We want a lattice parameter c of 6.2183 Å for Al2AgSn2Sb (P-6m2), within 0.0100 Å. The setting to change is the pressure. All runs are PBE calculations in GPAW. Only a fixed set of settings can be used. These are 0, 1.5, 3 and 6 GPa.

The first run, at 0 GPa, gives 6.4284 Å. So far the result is too high. Because pressure usually shortens the lattice parameters, the next setting is 3 GPa. It gives 6.3095 Å. Fit a straight line to the last two points. It predicts the target at about 5.3 GPa. So we try 6 GPa, which gives 6.2156 Å. The value matches 6.2183 Å within the tolerance, and no further run is needed.